Selecting a crystal by volume per atom from a set of crystals that contain cadmium

In this exercise we search among 11 crystals that contain cadmium for one whose volume per atom is 27.8 Å³ within 0.8 Å³. Each candidate is calculated in turn with vdW-DF-cx in SIESTA.

The table below gives the mean atomic mass of each candidate, which is known in advance.

```
candidate     structure  mean atomic mass (u)
LiCdH2           P4/mmm                 30.34
CdHgSeS            P3m1                106.01
Cd4IN6Cl             C2                 58.00
Mg2Cd3Hg3Te8       P222                125.53
MgCdGe2P4           I-4                 50.73
Cd6TeSe2S3         P31m                 88.02
Mg2ZnCdO4          P3m1                 36.30
Cd2I3Cl            R-3m                106.83
Zn5CdSe6           P3m1                 76.09
Sr3CdFe2O6         C2/m                 48.58
BaSr2CdFe2O6         Cm                 52.72
```

The search is guided by a trend seen in earlier results for crystals that contain cadmium. In these, the ones with a higher mean atomic mass mostly have a larger volume per atom as well.

The search opens with Cd4IN6Cl, whose volume per atom is 14.5 Å³. Since the result is too low, we choose Cd2I3Cl, whose mean atomic mass of 106.83 u is higher. The calculation gives 33.5 Å³. A straight line through the last two results puts the target at a mean atomic mass of about 92.18 u. Of the candidates left, Cd6TeSe2S3 comes nearest with 88.02 u, and it gives 28.1 Å³. This is the crystal we were looking for, and it took three runs to find it.